I want to find the share of Ge replaced by Ga at which Ni3Ge (Cu3Au type) has a maximum zone-centre vibration frequency of 298.8 cm⁻¹, within 0.7 cm⁻¹. For this I use PBEsol in the unnamed code. Runs are possible at 0, 33.3, 66.7 and 100 %, and at no other settings.

My first calculation is at 0 %. It gives 301.9 cm⁻¹. My first run used a setting at one end of the range, and the value came out too high. That leaves settings on one side only, so I try 66.7 % next, which gives 292.7 cm⁻¹. A straight line through the last two runs reaches the target at about 22 %. The nearest setting available is 33.3 %, which gives 299.1 cm⁻¹. That is within the tolerance, so I stop here.